Among 15 crystals that contain titanium, one with a Young's modulus within 10.0 GPa of 113.8 GPa is sought. Calculations are performed with PET-OMat-S in UPET for a single candidate at a time. For each candidate, the formation energy is available from earlier calculations. The values are as follows.

```
candidate,structure,formation energy (eV/atom)
Ti2Nb3N5,I4/mmm,-1.2667
HfTi2CN2,P3m1,-1.4995
TiAu,CsCl type,-0.3515
ZrTi5N6,C2/m,-1.7593
HfTi6N7,I4/mmm,-1.7747
Ti4CoNiCu2,P4mm,-0.1975
TiVCo4Sn2,P4/nmm,-0.2357
TiAlAg2,Cmcm,-0.0906
Ti2TaN3,R32,-1.4186
Ti2NbCN2,P3m1,-1.2978
ZrTi2TaSi4,Pm,-0.7260
TiAgGe,I4/mmm,-0.2519
HfTi3C4,C2/m,-0.8655
Zr2Ti2CoPt,C2/m,-0.5522
Ti2Nb2VN5,I4mm,-1.2724
```

Among crystals that contain titanium, a higher formation energy has in earlier results mostly gone with a lower Young's modulus, and the selection is guided accordingly.

For Ti2TaN3, the first candidate, the Young's modulus comes out as 468.6 GPa.

As the result exceeds the target, the next candidate should have a higher formation energy. Ti4CoNiCu2, at -0.1975 eV/atom, is chosen and yields 158.7 GPa.

Since the result is too high, the search moves to a higher formation energy. The candidate TiAlAg2, whose formation energy is -0.0906 eV/atom, gives 108.5 GPa.

The search among the crystals is therefore complete, with this crystal meeting the target of 113.8 GPa.